Biaxial strain in the (110) plane needed for the target band gap of TiSiO4 (I-4)

At which biaxial strain in the (110) plane does the band gap of TiSiO4 (I-4) come to 4.003 eV, within 0.002 eV? We answer this with PBE calculations in VASP. The available settings are limited to -0.5, 0, +0.5 and +1 %.

Starting at +0.5 % gives 3.964 eV. This falls short of the target. To learn the direction, we run at +1 % and get 3.923 eV. A straight line through the last two results meets the target at about +0.02 %, so we run at the nearest available setting, 0 %, and get 3.999 eV. Still short of the target after a step in the right direction. The next run, at -0.5 %, gives 4.004 eV. This is close enough to the target, and the search ends after four runs.

Summary of all runs so far, in the order they were made:

| strain (%) | band gap (eV) |
|---|---|
| 0.5 | 3.964 |
| 1 | 3.923 |
| 0 | 3.999 |
| -0.5 | 4.004 |